Calculations with PBEsol in VASP 6.6.1 determine the biaxial strain in the (001) plane that brings the strain normal to the plane of TiRh (P4/mmm) to 0.95 % within 0.20 %. The available settings are limited to -2, -1, +1 and +2 %.

At +1 % the value is -1.36 %. Current value: too low. Because a crystal that is stretched in a plane usually gets thinner across it, the search moves to -2 % and obtains 1.98 %. The last two runs, joined by a straight line, put the target near -1.1 %. At -1 %, the closest setting available: 1.03 %. The search is complete after three runs, as this result lies within tolerance.